We search 9 crystals that contain chlorine for one with a shear modulus of 8.98 GPa, within 0.80 GPa, and calculate each candidate in turn with PBE+D3(BJ) in VASP. For each candidate, we already know the volume per atom from previous calculations. The table collects these values.

```
candidate          volume per atom (Å³)
CdCl2 (R-3m)                      25.01
HfSnCl8 (P2)                      27.39
BiClO (P4/nmm)                    18.65
Zr2BrN2Cl (Pmm2)                  20.48
Bi4BrCl3O4 (I4mm)                 19.26
ZnCdCl4 (C2/m)                    23.10
AlInAg2Cl8 (P-1)                  23.83
Zr2BrN2Cl (R3m)                   17.87
MgCd2Cl6 (P-31m)                  24.03
```

We choose candidates using a trend from earlier results for crystals that contain chlorine: where the volume per atom is larger, the shear modulus is mostly lower.

Our first calculation, for ZnCdCl4, yields 11.23 GPa.

This is too high, so we move to a crystal with a larger volume per atom: AlInAg2Cl8, with 23.83 Å³. It gives 8.62 GPa.

This crystal meets the target of 8.98 GPa, so the search ends after two runs.